At which biaxial strain in the (001) plane does the mean nearest-neighbour distance of LaNbSe4 (I4_1/a) reach 2.521 Å, within 0.001 Å? Calculations with PBE in VASP answer this. The available settings are -3, -2, -1 and 0 %, and no other values can be run.

The search begins with a run at 0 %, which gives 2.540 Å. The value so far is too high. Since stretching a crystal usually moves its atoms apart, the next setting to try is -1 %, which gives 2.533 Å. A straight line through the last two runs reaches the target at about -2.7 %. The nearest available setting is -3 %, which gives 2.520 Å. This meets the target of 2.521 Å within the tolerance, and the search ends.